**What thickness of a film with (001) faces gives LaNbO4 (I4_1/a) the mean nearest-neighbour distance we are after**

To find the thickness of a film with (001) faces at which LaNbO4 (I4_1/a) has a mean nearest-neighbour distance of 1.9805 Å (within 0.0003 Å), I did a series of MACE-MPA-0 runs with MACE. Bear in mind that the only settings available for runs are 5.9, 8.8, 11.7 and 14.7 Å.

I started at 5.9 Å, which gave 1.9707 Å.

The first run used a setting at one end of the range, and its result was too low. That leaves only the settings on one side, so I tried 8.8 Å next, which gave 1.9803 Å.

That falls within the tolerance, so no further runs were needed.